## Finding the biaxial strain in the (001) plane that gives B2AsN (P-4m2) a desired density

We want to find the biaxial strain in the (001) plane at which B2AsN (P-4m2) has a density of 4.770 g/cm³, to within 0.005 g/cm³, using GFN1-xTB calculations in tblite. Calculations are available only at the following settings: 0, +0.5, +1 and +1.5 %.

A first calculation at +1.5 % yields 4.704 g/cm³. With the result too low, we can rely on a simple physical fact: stretching a crystal usually lowers its density. The setting that this suggests next is +1 %, and it gives 4.735 g/cm³. Following a straight line through the previous two results leads to about +0.44 %, so the next run is at +0.5 %. It gives 4.767 g/cm³. This is within the tolerance, so the search ends here after three runs.